**Searching crystals of space group Cmmm for a set density**

Among 8 crystals of space group Cmmm, the aim was a density of 10.60 g/cm³ to within 0.30 g/cm³. Each candidate was calculated in turn with PBEsol+D3 in GPAW.

The mean atomic mass was already known for each candidate and is listed below.

```
candidate,mean atomic mass (u)
NbW,138.4
TaW,182.4
WMo,139.9
TiNb,70.4
Ge,72.6
TiSi,38.0
CuPd,85.0
TiW,115.9
```

For crystals of space group Cmmm, a higher mean atomic mass had mostly come with a higher density in earlier results, so the search followed that trend.

First, WMo was calculated and gave 15.34 g/cm³. Too high: the next choice was CuPd, whose mean atomic mass was lower at 85.0 u. The result was 10.93 g/cm³. A linear estimate from the last two results gave a mean atomic mass of about 80.9 u. The closest remaining candidate was Ge (72.6 u), which gave 6.66 g/cm³. The search closed after three runs without a result. Judged by the values obtained and the rule guiding the search, the mean atomic mass sought lay between 72.6 u and 85.0 u. None of the candidates not yet computed fell within those limits. The closest value was 10.93 g/cm³, for CuPd.